Among 11 crystals of two elements, one with a Fermi velocity of 4.8 ×10⁵ m/s ± 0.2 ×10⁵ m/s is to be found. rMS-RPBEl calculations in VASP 6.6.1 are made for one candidate at a time. From earlier calculations, the following values of volume per atom are available for the candidates:

\begin{tabular}{lr}
\hline
candidate & volume per atom (Å³) \\
\hline
TaCo3 (Cu3Au type) & 11.677 \\
NbS (NiAs type) & 15.452 \\
Ag3Pt (I4/mmm) & 16.513 \\
NbSe (NiAs type) & 17.565 \\
Pt2Si (I4/mmm) & 15.320 \\
PtRh3 (I4/mmm) & 13.986 \\
Pt3Mo (I4/mmm) & 14.938 \\
PtRu (WC type) & 14.254 \\
TaRh (P4/mmm) & 15.548 \\
TiSi2 (I4/mmm) & 14.249 \\
NbW (Cmmm) & 16.620 \\
\hline
\end{tabular}

Among crystals of two elements, a larger volume per atom has mostly been found together with a higher Fermi velocity in earlier results. The choice of the next candidate was guided by this.

Pt2Si is calculated first, and its Fermi velocity comes out as 10.4 ×10⁵ m/s.

With the result above the target, PtRh3 is calculated next, as its volume per atom of 13.986 Å³ is smaller. This yields 4.3 ×10⁵ m/s.

The linear estimate from the last two results is a volume per atom of about 14.095 Å³. The remaining candidate nearest to that is TiSi2, at 14.249 Å³, and it gave 4.7 ×10⁵ m/s.

This crystal matches the target of 4.8 ×10⁵ m/s within the tolerance and is taken as the result of the search.